To find the biaxial strain in the (010) plane that brings the in-plane stress of MgSiO3 (P2_1/c) to -3.64 GPa (tolerance 0.30 GPa), we ran a series of rigid-ion Morse calculations in LAMMPS. Only the settings -1.6, -0.8, +0.8 and +1.6 % are accessible in the present set of runs.

A first calculation at -0.8 % results in -1.76 GPa.
At this stage the result was too high. It is known that more stretching needs more tensile stress, so -1.6 % was chosen next, giving -3.75 GPa.
This lies within the tolerance, and the search for -3.64 GPa ended after two runs.